Search over biaxial strain in the (001) plane for the wanted mean nearest-neighbour distance of BaSrHf2O6 (Fm-3m)

For BaSrHf2O6 (Fm-3m), we are looking for the biaxial strain in the (001) plane that gives a mean nearest-neighbour distance of 2.254 Å within 0.003 Å. Each run is a PBEsol calculation in GPAW 26.7.0. Runs are only possible at -3, -1.5, 0, +1.5 and +3 %.

At 0 %, the starting point, the result is 2.243 Å.
Our current value is too low, and stretching a crystal usually moves its atoms apart. That tells us which side to search, so the next setting was +1.5 %, giving 2.253 Å.
The target is reached at +1.5 %, with a result of 2.253 Å. In all, the search needed two runs.